At which pressure does the lattice parameter a of KScSn2O6 (Amm2) reach 7.8877 Å, within 0.0200 Å? This is answered with PBEsol calculations in GPAW. The available settings are limited to 0, 4, 8 and 16 GPa.

The first run, at 0 GPa, gives 8.0375 Å. Current result: too high. Because pressure usually shortens the lattice parameters, the search moves to 4 GPa. Result: 7.9800 Å.

A straight line through the last two runs reaches the target at about 10.4 GPa. The nearest available setting, 8 GPa, gives 7.9281 Å. Not far enough yet. Continuing in the same direction to 16 GPa: 7.8372 Å. Settings 8 GPa and 16 GPa are neighbours, and the target 7.8877 Å falls between their results. Both lie outside the tolerance, so no setting is accepted. 8 GPa comes closest, with 7.9281 Å. By linear interpolation the target corresponds to roughly 11.6 GPa.